Locating the pressure at which Ag3SbS3 (R3c) attains a given minimum direct gap

The pressure at which the minimum direct gap of Ag3SbS3 (R3c) attains 2.127 eV, within 0.020 eV, was located by means of HSE06 calculations in VASP 6.6.1. The structures were not relaxed in this step but had already been optimised with PBE. Runs are available at 0, 0.5, 1, 1.5 and 2 GPa and at no other settings.

The first run was performed at 0 GPa and gave 2.377 eV. An extreme setting was used for the first run, and its value exceeded the target. The remaining candidates therefore all lay to one side of it. Moving to 1 GPa gave 2.199 eV. From a linear estimate through the last two runs, the target should be reached at roughly 1.40 GPa. At 1.5 GPa, the closest accessible setting, the value was 2.116 eV. The result is within the tolerance, and no further runs were needed. In total the search took three runs.